# Searching films with (11-20) faces for a target density of states near the Fermi level

The target is a density of states near the Fermi level of 1.885 states/eV per atom, with a tolerance of 0.060 states/eV per atom, among 11 films with (11-20) faces. Each candidate is calculated in turn with PBE in Quantum ESPRESSO 7.5. Listed below is the mean nearest-neighbour distance of the candidates, as found in earlier calculations.

```
candidate	crystal structure	film	mean nearest-neighbour distance (Å)
CoNiPd(11-20)	P3m1	5.3 Å	2.419
Ti2PBr(11-20)	P-6m2	6.7 Å	2.445
Zr2CS(11-20)	P6_3/mmc	8.6 Å	2.335
Ni2Pd3Te5(11-20)	–	10 Å, Ni at the surface	2.636
Nb4CS2N(11-20)	P-3m1	5.0 Å	2.218
MoSiC2(11-20)	R3m	6.2 Å	1.882
Sc2Al(11-20)	P6_3/mmc	4.9 Å	2.917
NbVN2(11-20)	P3m1	7.8 Å	1.911
Rh(11-20)	hcp	9.5 Å	2.638
VNiF(11-20)	R3m	3.9 Å	2.125
NbSiC2(11-20)	P6_3mc	8.0 Å	1.913
```

Earlier results for films with (11-20) faces show that those with a larger mean nearest-neighbour distance mostly have a higher density of states near the Fermi level. This guides the choice of candidates.

For Zr2CS(11-20), the first candidate, the result is 0.506 states/eV per atom.

That is too low, so a crystal with a larger mean nearest-neighbour distance comes next: Sc2Al(11-20), with 2.917 Å. It gives 1.914 states/eV per atom.

That makes it the crystal sought, and the search stops after two runs.